### Matching a chosen effective hole mass within crystals that contain arsenic

Which of these 13 crystals that contain arsenic comes to an effective hole mass of 0.36 mₑ within 0.03 mₑ? Candidates are taken one at a time, with r2SCAN calculations in VASP. The band gap of each candidate is known from earlier calculations:

| candidate | structure | band gap (eV) |
|---|---|---|
| Al5InAs6 | C222 | 1.81 |
| Al4AsP3 | R3m | 1.66 |
| Al3InSb2As2 | Cmm2 | 0.88 |
| K2SnBiAsS6 | P3 | 1.47 |
| Al3Ga2Sb4As | Cm | 0.90 |
| Ga3CuAsPTe2 | I2_12_12_1 | 0.51 |
| GaAl3As4 | Cc | 1.79 |
| KAs4IO6 | P6/mmm | 2.97 |
| SrMg2AsP | P3m1 | 1.72 |
| Li2ScAsS4 | C2/m | 1.81 |
| Ga4In2AsP5 | Cm | 1.29 |
| Y3AgAs2Te2 | P-4m2 | 1.30 |
| ScAg2AsS4 | P2/m | 0.40 |

For crystals that contain arsenic, earlier data show a larger effective hole mass mostly accompanying a larger band gap. That trend informs which candidate comes next.

The first candidate is Al3InSb2As2, and its effective hole mass comes out as 0.20 mₑ.

Too low. Moving to a larger band gap, we try Ga4In2AsP5 (1.29 eV), which gives 0.20 mₑ.

As the result is below the target, the next candidate should have a larger band gap. SrMg2AsP, at 1.72 eV, comes out at 0.34 mₑ.

This crystal is the one sought, and the search ends.